Search over strain along [0001] under uniaxial stress for a target minimum direct gap in ZnBeS2 (P3m1)

The aim here is to find the strain along [0001] under uniaxial stress at which ZnBeS2 (P3m1) has a minimum direct gap of 2.936 eV, within 0.020 eV. The minimum direct gap was calculated with PBEsol in VASP. The setting can take only the values 0, +1, +2 and +3 %, and no other values were available for the calculations.

At 0 %, the first calculation yields 3.155 eV.
Because the first run was made at an extreme setting and its value came out too high, the search can move in one direction only. With +1 %, the result is 3.051 eV.
A straight line through the last two runs reaches the target at about +2.1 %. The nearest available setting is +2 %, which gives 2.935 eV.
The result falls within the tolerance, which completes the search after three runs.